This section determines the share of Y replaced by La at which YAl2 (cubic Laves) has a volume per atom of 19.8 Å³, within 0.1 Å³, using PET-OMAD-S in UPET. At present, runs can be set up at 0, 25, 50, 75 and 100 % only.

The first run, at 50 %, gives 20.7 Å³. This is above the target, and one run does not show which way to go, so a second run is made at 25 %. It gives 20.2 Å³. A straight line through the last two runs reaches the target at about 5 %. The nearest available setting is 0 %, which gives 19.8 Å³. With this, the search is complete after three runs.